We search for the share of Ga replaced by Al that brings the mean nearest-neighbour distance of GaN (zinc blende) to 1.9221 Å within 0.0020 Å, using CHGNet 0.3.0 in the chgnet package. We can run calculations only at 0, 25, 50, 75 and 100 %.

At 100 %, the first run yields 1.9049 Å.

The search opens at the extreme end of the range, and the result there is too low. That leaves settings on one side only. We run 75 % next and obtain 1.9141 Å.

The straight line through the two latest runs hits the target at about 53 %. We take 50 %, the nearest setting, and obtain 1.9226 Å.

This lies within the tolerance around the target of 1.9221 Å, so the search stops after three runs.